The ionisation energy across single layers: a search for one value

Among 8 single layers, we look for one with an ionisation energy of 5.5 eV, within 0.1 eV. We calculate candidates one by one with LDA in Quantum ESPRESSO. PBE+D3(BJ) supplies the relaxed structures on which these calculations rest.

We already know the band gap of each candidate from previous calculations. The values are as follows.

```json
[
  {"candidate": "PtTe2", "band gap (eV)": 0.6},
  {"candidate": "SnS2", "band gap (eV)": 1.4},
  {"candidate": "ZrBrN", "band gap (eV)": 1.6},
  {"candidate": "Al2SeS", "band gap (eV)": 2.0},
  {"candidate": "GaGeTe", "band gap (eV)": 0.8},
  {"candidate": "PtSe2", "band gap (eV)": 1.3},
  {"candidate": "ZrNCl", "band gap (eV)": 1.9},
  {"candidate": "PtS2", "band gap (eV)": 1.7}
]
```

Earlier results on single layers point to a trend: where the band gap is larger, the ionisation energy is mostly higher. This trend guides the choice.

We begin the search with PtS2 and obtain 6.6 eV.

That is too high, so we turn to a crystal with a smaller band gap: GaGeTe, with 0.8 eV. It gives 5.2 eV.

That is too low, so we turn to a crystal with a larger band gap: PtSe2, with 1.3 eV. It gives 5.9 eV.

With a target of 5.5 eV, the results and the search rule bound the band gap below by 0.8 eV and above by 1.3 eV. No untried candidate lies within these bounds, so the search stops after three runs without a result. The closest result is that of GaGeTe, 5.2 eV.